Looking through films with (11-20) faces that contain phosphorus for the right electron affinity

This example shows how to search 14 films with (11-20) faces that contain phosphorus for an electron affinity of 3.616 eV, to within 0.100 eV, by calculating the electron affinity of one candidate at a time with PBEsol in GPAW.

Before we begin, it helps to look at the mean nearest-neighbour distance of each candidate, known from earlier calculations.

| candidate | crystal structure | film | mean nearest-neighbour distance (Å) |
|---|---|---|---|
| Al2InAsP2(11-20) | P3m1 | 4.0 Å | 2.359 |
| InP(11-20) | wurtzite | 4.1 Å | 2.478 |
| In2BiP(11-20) | R3m | 4.4 Å | 2.592 |
| Ga2AsP(11-20) | R3m | 8.0 Å | 2.363 |
| Cd2PCl(11-20) | – | 9 Å, P at the surface | 2.484 |
| In2SbP(11-20) | R3m | 6.6 Å | 2.604 |
| Ba2PCl(11-20) | R-3m | 9.2 Å | 3.043 |
| KTiPBr(11-20) | R3m | 3.8 Å | 2.622 |
| CsKZn2P2(11-20) | – | 8 Å, Cs at the surface | 2.566 |
| InBAsP(11-20) | P3m1 | 7.4 Å | 2.107 |
| K4ZnAsP(11-20) | R3m | 11.3 Å | 2.776 |
| ZnSiP2(11-20) | R3m | 7.6 Å | 2.226 |
| Al2PN(11-20) | R3m | 6.9 Å | 1.976 |
| BeSiP2(11-20) | – | 11 Å, P at the surface | 2.151 |

Earlier results for films with (11-20) faces that contain phosphorus show that those with a larger mean nearest-neighbour distance mostly have a smaller electron affinity. We use this to guide our choice. We start with Ba2PCl(11-20), whose electron affinity comes out as 1.857 eV. The result is below the target, so the next candidate should have a smaller mean nearest-neighbour distance. We choose In2BiP(11-20), with 2.592 Å, and get 3.554 eV. This lies within the tolerance, so we have found our crystal after two runs.